The task is to find the biaxial strain in the (11-20) plane at which Mg3Zn5SeS7 (P3m1) has a mean nearest-neighbour distance of 2.3417 Å, to within 0.0020 Å. Calculations with PBEsol, run in VASP, are used for this. The setting can take only the values -2, -1, 0, +1 and +2 %, and each run uses one of these.

The search starts at 0 %. The result there is 2.3558 Å. The current value is too high, and stretching a crystal usually moves its atoms apart. Accordingly, -2 % is chosen next. It gives 2.3367 Å. Since the target falls between the values at -2 % and 0 %, the next run is at -1 %. It gives 2.3457 Å. The target of 2.3417 Å falls between the results of two adjacent settings, -2 % and -1 %. Both miss the tolerance. The nearer result belongs to -1 % and is 2.3457 Å. On a straight line between the two results, the target is reached at about -1.4 %.